Goal: find the biaxial strain in the (001) plane at which the density of W2MoO9 (Cmmm) reaches 5.161 g/cm³, within 0.020 g/cm³. Calculations with PBEsol in VASP 6.6.1 are used to answer this. Runs can be done at 0, +1.5, +3 and +4.5 % only.

At 0 %, the first calculation returns 5.598 g/cm³. Current result is too high, and stretching a crystal usually lowers its density. That points to +3 %, which comes out at 5.295 g/cm³.

Fitting a straight line to the last pair of runs points to about +4.3 %. At +4.5 %, the nearest setting on offer, the result is 5.152 g/cm³. Close enough to 5.161 g/cm³. Done after three runs.